### Crystals of four elements screened by maximum zone-centre phonon frequency without LO shift

Among 16 crystals of four elements, one is sought whose maximum zone-centre phonon frequency without LO shift lies within 20.0 cm⁻¹ of 703.9 cm⁻¹. Each candidate is calculated in turn with PBEsol in VASP 6.6.1.

Values of bulk modulus from earlier calculations are given for all candidates in the table below.

```
candidate,structure,bulk modulus (GPa)
GaInBiP,Pmm2,51.41
AlGa2BN4,P-42m,226.33
AlGa2As2P,Imm2,75.53
NaLiCu2Se2,P4mm,36.93
Rb2NbBiO6,Fm-3m,142.41
Sc2Al3InN6,P31m,164.91
Al4GaAsP4,Cm,83.37
LuScAl2O6,Fm-3m,220.46
LaLuAl2O6,Fm-3m,213.86
Y2ScGaN4,P2/m,178.32
FePdAs2Se2,P2_1,134.30
TaNbVC3,I4mm,319.52
BaSr2Ti3O9,P-3m1,183.13
Sr2Au2AsP,P-6m2,68.16
Ti2VCN2,I4/mmm,301.72
Al2GaBAs4,Pmm2,81.86
```

Earlier results for crystals of four elements show that those with a higher bulk modulus mostly have a higher maximum zone-centre phonon frequency without LO shift. This guides the choice of candidates.

Candidate 1: FePdAs2Se2. Result: 308.9 cm⁻¹.

The result falls short of the target. The next candidate therefore has a higher bulk modulus: TaNbVC3 (319.52 GPa), which gives 748.4 cm⁻¹.

Joining the two latest results by a straight line places the target near a bulk modulus of 300.77 GPa. Ti2VCN2, with 301.72 GPa, is the nearest remaining candidate and yields 695.0 cm⁻¹.

This crystal is therefore the one sought, and no further candidates are examined.